# Finding the biaxial strain in the (001) plane that gives Li4Mg (C2/m) the wanted volume per atom

Using rev-vdW-DF2 in CP2K, we search for the biaxial strain in the (001) plane that gives Li4Mg (C2/m) a volume per atom of 19.72 Å³, within 0.09 Å³. Calculations were possible only at -3, -1.5, 0, +1.5 and +3 %.

At 0 %, the first calculation gives 20.50 Å³. The value so far is too high. Since stretching a crystal usually gives it more volume, the next setting should lie on the side that corrects this, so we try -1.5 %, which gives 20.10 Å³. A linear estimate from the last two runs puts the target near -2.9 %, so we run at -3 %, the closest setting available, and get 19.74 Å³. With this result inside the tolerance, we can stop the search.